We have 12 crystals that contain copper and want the one whose maximum zone-centre phonon frequency without LO shift is 314.32 cm⁻¹, within 20.00 cm⁻¹. Each candidate gets its own SevenNet-0 calculation in SevenNet, one after another.

Each candidate's mean atomic mass is already available, as listed here:

| candidate | mean atomic mass (u) |
|---|---|
| InCuF4 (Cmmm) | 42.39 |
| Cu3AuSn4 (P2/m) | 107.81 |
| HfCuN2 (P3m1) | 67.51 |
| AlGa2Cu3O6 (C2/m) | 37.76 |
| NaCu3O2 (R-3m) | 40.94 |
| Fe2Ni5Cu (Pmmm) | 58.59 |
| ScFe2CuS4 (P4/mmm) | 43.55 |
| In2CuAu3 (P4mm) | 147.35 |
| NaNiCuS2 (P3m1) | 41.87 |
| Al2CoCuRu2 (P4/mmm) | 63.10 |
| Na2CuSbO4 (P-6m2) | 36.91 |
| Cu2PtRh (C2/m) | 106.27 |

What guides the choice is a trend in earlier results for crystals that contain copper: where the mean atomic mass is higher, the maximum zone-centre phonon frequency without LO shift is mostly lower.

1. First up is Cu3AuSn4, which gives 206.86 cm⁻¹.
2. We're below the target, so we pick Cu2PtRh, whose mean atomic mass of 106.27 u is lower. That gives 243.73 cm⁻¹.
3. Since that is too low, HfCuN2, with a lower mean atomic mass of 67.51 u, is next. Result: 694.26 cm⁻¹.

Let me sum up where we are. The rule behind the search, together with the results in hand, narrows the mean atomic mass of the crystal we need to the range from 67.51 u to 106.27 u. None of the remaining untried candidates sits inside it, so the search stops here. The closest value we saw was 243.73 cm⁻¹, and it belongs to Cu2PtRh.